Let's find which of 15 films that contain zinc reaches an ionisation energy of 6.52 eV, within 0.08 eV. The ionisation energy of each candidate comes from HSE06@PBE in GPAW 26.7.0, one at a time. We took the structures as relaxed with r2SCAN and then ran the calculations on them.

The table below lists the band gap for every candidate, taken from earlier calculations.

```
candidate         crystal structure    film  band gap (eV)
ZnCdHgTe3(100)                 Imm2   4.5 Å           2.33
Zn2HgTe3(11-20)                P3m1   6.6 Å           2.07
Zn2CdSeS2(100)                I-4m2   4.0 Å           3.24
ZnIn2Se4(101)                 I-42m   5.1 Å           2.19
ZnCdTeSe(11-20)                 R3m   6.4 Å           2.31
ZnF2(001)                    rutile   7.8 Å           5.98
MgZn2Te3(11-20)                P3m1   4.4 Å           3.34
Zn2CdS3(110)                 Cmc2_1  17.5 Å           3.05
MgZnO2(010)                  Pmc2_1  11.2 Å           3.51
ZnSiAsP(010)                     Cc  11.6 Å           1.44
Ca2ZnN2(100)                 I4/mmm   3.6 Å           1.25
ZnBeCdSe3(11-20)               P3m1   7.9 Å           2.85
Zn5HgTe6(010)                    Cm  19.5 Å           1.88
Zn3SO2(110)                  Cmc2_1  10.2 Å           3.17
CdZnS2(11-20)                  P3m1   3.9 Å           3.72
```

Earlier results for films that contain zinc show that those with a larger band gap mostly have a higher ionisation energy. That gives us a way to choose the next candidate.

1. Let's begin with MgZn2Te3(11-20). Its ionisation energy is 6.09 eV.
2. The result is below the target, so we pick a crystal with a larger band gap, namely CdZnS2(11-20) at 3.72 eV, and get 7.05 eV.
3. Using a straight line through the two latest results, we'd want a band gap of about 3.51 eV. Among those left, MgZnO2(010) is nearest at 3.51 eV, and its result is 6.52 eV.

This result falls within the tolerance, which makes this crystal the one being looked for.